The task is to find the biaxial strain in the (0001) plane that brings the density of ZrHf4NbN6 (P3m1) to 11.895 g/cm³. A deviation of up to 0.040 g/cm³ is accepted. We use PBE in VASP 6.6.1. The calculations can be done at -3, -1.5, 0, +1.5 and +3 % only.

First, a run at 0 %. It gives 11.717 g/cm³.

A value that is too low calls for a change of setting. Since stretching a crystal usually lowers its density, the change went toward -1.5 %. This gave 11.921 g/cm³.

This matches the target within the tolerance, so the search ends after two runs.